# Search among crystals that contain tungsten for a chosen formation energy

PBE calculations in CP2K are used to find, among 14 crystals that contain tungsten, one with a formation energy of -2.42 eV/atom. A result within 0.10 eV/atom counts as a match. Candidates are calculated one by one.

The mean atomic mass is available for all candidates before the search. The list follows.

| candidate | structure | mean atomic mass (u) |
|---|---|---|
| NbWO5 | Pmmm | 51.0 |
| TiTa4Al18W | Cmmm | 60.0 |
| Ti2WMoSi4 | Pmm2 | 61.0 |
| Ru2W | I4/mmm | 128.7 |
| Nb3WSi4 | Pm | 71.9 |
| TaGa6W | C2/m | 97.9 |
| WSi | WC type | 106.0 |
| W3Mo | P2/m | 161.9 |
| Cr7W6 | R-3m | 112.8 |
| ZrHf2WN4 | P-3m1 | 86.0 |
| Co3Ru3WMo | P-6m2 | 95.0 |
| MnAl2W | P4/mmm | 73.2 |
| Ti3Zn4W3 | Amm2 | 95.7 |
| LiAlW2O8 | P2 | 44.1 |

Within crystals that contain tungsten, the formation energy is mostly higher where the mean atomic mass is higher. Earlier results show this trend. It guides which candidate comes next.

The first run is for W3Mo. Its formation energy is 0.00 eV/atom. Above the target. The search turns to MnAl2W, whose mean atomic mass is 73.2 u, a lower value. Its result is -0.08 eV/atom. Too high. LiAlW2O8 is chosen next for its lower mean atomic mass of 44.1 u. The result is -2.41 eV/atom. LiAlW2O8 meets the target with -2.41 eV/atom.